Calculations with rigid-ion Morse in LAMMPS 22 Jul 2025 are used to find the pressure at which MgCoO2 (R-3m) has a lattice parameter c of 14.472 Å, within 0.010 Å. The workflow accepts 0, 2, 4, 6 and 8 GPa as settings and no others.

The initial run is made at 0 GPa and gives 14.693 Å. The result is too high, and because pressure usually shortens the lattice parameters, the search moves to 2 GPa. This run gives 14.635 Å.

A straight line through the last two runs reaches the target at about 7.6 GPa. The nearest available setting is 8 GPa, which gives 14.479 Å. This is within the tolerance of the target, and the search ends after three runs.